Calculations with r2SCAN+rVV10 in the unnamed code are used to find the share of Se replaced by Ge at which Se (P3_121) has a distance to the site's neighbours of 2.391 Å, within 0.006 Å. Runs are available only at the following settings: 0, 3.7, 5.56 and 11.11 %.

The search starts at 3.7 %, where the result is 2.479 Å. This is too high, and one run does not show which way to go. A second run at 11.11 % gives 2.510 Å. Since the last step led away from the target, the next run goes to the other side, at 0 %, and yields 2.389 Å. The result matches the target 2.391 Å within the tolerance, so no further runs are needed.